**A target change in volume per atom among point defects in crystals that contain selenium**

Out of 16 point defects in crystals that contain selenium, one with a change in volume per atom of -1.682 % is sought, within 0.200 %. Each candidate is calculated in turn with PBE+D3(BJ) in VASP 6.6.1.

Previous calculations provide the distance to the site's neighbours for all candidates:

<table>
<tr><th>candidate</th><th>crystal structure</th><th>defect</th><th>mean distance to neighbours (Å)</th></tr>
<tr><td>MoSeS</td><td>P3m1</td><td>25% V</td><td>2.3622</td></tr>
<tr><td>W2SeS3</td><td>P3m1</td><td>16.7% P</td><td>2.4128</td></tr>
<tr><td>Pt2Te2SeS</td><td>P3m1</td><td>I-doped, cell of 24 atoms</td><td>2.7601</td></tr>
<tr><td>NbMoSe2S2</td><td>P3m1</td><td>Cl-doped, cell of 24 atoms</td><td>2.4743</td></tr>
<tr><td>Al4TeSe2S</td><td>P3m1</td><td>Si-doped, +0.75% biaxial strain in the (0001) plane, cell of 32 atoms</td><td>2.4328</td></tr>
<tr><td>GaInTeSe</td><td>P3m1</td><td>12.5% P</td><td>2.5179</td></tr>
<tr><td>WMoSe4</td><td>P-3m1</td><td>16.7% Sb</td><td>2.7241</td></tr>
<tr><td>Sb2Te2Se</td><td>Cm</td><td>6.25% I</td><td>3.2265</td></tr>
<tr><td>TiSn3Se8</td><td>P-3m1</td><td>Bi-doped, cell of 36 atoms</td><td>2.8467</td></tr>
<tr><td>InSe</td><td>R3m</td><td>P-doped, cell of 28 atoms</td><td>2.5263</td></tr>
<tr><td>TaW3SeS7</td><td>P3m1</td><td>14.3% P</td><td>2.5209</td></tr>
<tr><td>Ta2Se3S</td><td>P3m1</td><td>Br-doped, cell of 24 atoms</td><td>2.6968</td></tr>
<tr><td>PtSn3Se2S6</td><td>Cm</td><td>Cl-doped, cell of 24 atoms</td><td>2.7290</td></tr>
<tr><td>NbWTeSe3</td><td>P3m1</td><td>Ta-doped, cell of 24 atoms</td><td>2.6658</td></tr>
<tr><td>PtSn2Se5S</td><td>Cm</td><td>6.67% As</td><td>2.6502</td></tr>
<tr><td>Pt3SnSe2S6</td><td>P3m1</td><td>Sb-doped, cell of 36 atoms</td><td>2.5998</td></tr>
</table>

In point defects in crystals that contain selenium, as earlier results show, the change in volume per atom mostly rises with the distance to the site's neighbours: a larger distance to the site's neighbours goes with a larger change in volume per atom. This guides the search. The search starts with P-doped InSe, which gives -1.109 %. The value lies above the target, so the next candidate needs a smaller distance to the site's neighbours. Cl-doped NbMoSe2S2, with 2.4743 Å, gives -1.531 %. That settles it: this is the crystal that was looked for.